Among 10 crystals of space group Pm, we seek one with a band gap of 1.060 eV to within 0.040 eV, calculating the band gap with PBE in SIESTA for one candidate at a time. For each candidate, the mean nearest-neighbour distance is already available from earlier calculations and is reported below.

```
candidate      mean nearest-neighbour distance (Å)
Al2BAsN4                                    1.7738
MgCdCu4Si2Se8                               2.3992
CaZn2CdO4                                   2.0691
Ge5SnN8                                     1.8858
Ti4AlSiC2                                   2.1841
Pt5IrSiGe2                                  2.4780
PdPt2RuGe4                                  2.5167
Si5GeSn2                                    2.4362
Sc6AlInN8                                   2.2164
Ni3PtGe4                                    2.4088
```

The choice of candidates is guided by the observation, from earlier results for crystals of space group Pm, that a larger mean nearest-neighbour distance tends to coincide with a smaller band gap.

The first candidate, Al2BAsN4, gives a band gap of 1.300 eV. With the value too high, a larger mean nearest-neighbour distance is sought, and Ge5SnN8 (1.8858 Å) is selected. It returns 1.065 eV. As this matches the target within the tolerance, the crystal sought has been found and the search terminates.